Calculations with PBE in VASP were used to find the biaxial strain in the (001) plane at which HfSi2SnO8 (I-4m2) has a density of 6.239 g/cm³, within 0.010 g/cm³. The calculations are limited to -3.6, -2.4, -1.2 and 0 %.

The initial run at 0 % resulted in 6.046 g/cm³. So far the result is too low. It is known that stretching a crystal usually lowers its density. The search therefore moves to -2.4 %. There the value is 6.242 g/cm³. This lies within the tolerance of the target value. No further runs are needed.